The question here is which of 13 point defects in crystals that contain cadmium has a change in volume per atom of 1.324 %, within 0.100 %. The change in volume per atom is calculated one candidate at a time with LDA in VASP 6.6.1. Earlier calculations give the distance to the site's neighbours for every candidate, as shown in the following table.

```
candidate,crystal structure,defect,mean distance to neighbours (Å)
Cd8Se3S5,Pm,"Bi-doped, cell of 32 atoms",2.787
MgZn2CdO4,Pm,"Ga-doped, cell of 32 atoms",1.870
Zn2CdSe3,P3m1,"Bi-doped, cell of 24 atoms",2.715
MgZnCd2O4,P3m1,"Cu-doped, cell of 32 atoms",1.946
ZnCdSeS,P3m1,"In-doped, cell of 36 atoms",2.570
ZnCdPF,P-6m2,"Ge-doped, cell of 32 atoms",2.462
MgCdTe2,P4/mmm,"In-doped, cell of 32 atoms",2.957
CdS,Imm2,"25% As, +0.75% biaxial strain in the (110) plane",2.557
CdSe,zinc blende,"P-doped, cell of 32 atoms",2.458
Cd4Te2SeS,Pmm2,6.25% Ag,2.618
BaCdAsF,P4/nmm,"In-doped, cell of 32 atoms",2.953
Al2CdTe4,I-4,"Sb-doped, cell of 35 atoms",2.984
Cd8Te5Se3,Pm,6.25% In,2.750
```

Previous results for point defects in crystals that contain cadmium indicate that the change in volume per atom is mostly larger where the distance to the site's neighbours is larger. This relation guided the search.

1. For the first candidate, Bi-doped Zn2CdSe3, the calculated change in volume per atom is 2.048 %.
2. Since the result is above the target, a crystal with a smaller distance to the site's neighbours is chosen next. This is CdS with 25% As, whose distance to the site's neighbours is 2.557 Å, and it gives 1.347 %.

With this value inside the tolerance, this crystal is the one that was looked for.